The biaxial strain in the (001) plane at which the mean nearest-neighbour distance of Ba2TiSnO6 (Fm-3m) equals 2.1676 Å within 0.0020 Å is sought. Calculations are carried out with PET-OMAD-S in UPET. Only the settings -2, -1, 0, +1 and +2 % are available for runs.

The search is started at 0 %, where 2.1608 Å is found. The next setting is +2 %, since the value so far is too low and stretching a crystal usually moves its atoms apart. The run with +2 % returns 2.1681 Å. This is within the tolerance around the target of 2.1676 Å, and the search is ended after two runs. Interpolating between the calculated points, the setting for exactly 2.1676 Å is estimated to be about +1.86 %.